Which of 9 crystals that contain tantalum has a density of 10.8 g/cm³, within 0.3 g/cm³? We calculate the density with PBEsol in Quantum ESPRESSO 7.5, one candidate at a time.

The following table gives the known mean atomic mass for each candidate.

\begin{tabular}{lr}
\hline
candidate & mean atomic mass (u) \\
\hline
LiTaO3 (Cmcm) & 47.2 \\
TaVC2 (P4/mmm) & 64.0 \\
Ta2PC (P6\_3/mmc) & 101.2 \\
TiTaNbC3 (P-3m1) & 59.6 \\
TaNb4VN6 (P-6) & 57.3 \\
TaAsS4 (Cmmm) & 64.0 \\
ScTaO4 (Pc) & 48.3 \\
TaVN2 (Imm2) & 65.0 \\
TaAu (P4/mmm) & 189.0 \\
\hline
\end{tabular}

To choose the next candidate, we use a trend seen in earlier results for crystals that contain tantalum: those with a higher mean atomic mass mostly have a higher density. Our first run is for TaVN2, which gives 11.3 g/cm³. We need a lower result, which points to a lower mean atomic mass. TiTaNbC3, with 59.6 u, gives 9.3 g/cm³. Since we are below the target, we move to a higher mean atomic mass and try TaVC2, with a mean atomic mass of 64.0 u. This gives 10.6 g/cm³. The result is within the tolerance, and this crystal is the one the search was after.